This problem asks for the strain along [11-20] under uniaxial stress that brings the uniaxial stress of AlN (wurtzite) to -4.6 GPa, within 0.5 GPa. Each run is a PBEsol calculation in CP2K. Calculations can be carried out only at the following settings: -1.5, -0.75, +0.75 and +1.5 %.

At +1.5 %, the first calculation yields 4.4 GPa. The result so far is too high, and since more stretching needs more tensile stress, the setting +0.75 % is the appropriate next step. It gives 2.3 GPa.

A linear estimate from the last two results places the target at about -1.71 %. The closest setting available, -1.5 %, gives -4.8 GPa. This result is acceptable within the tolerance, which ends the search.

All of the runs discussed above appear in the following table, in chronological order.

```
strain (%)  uniaxial stress (GPa)
1.5                           4.4
0.75                          2.3
-1.5                         -4.8
```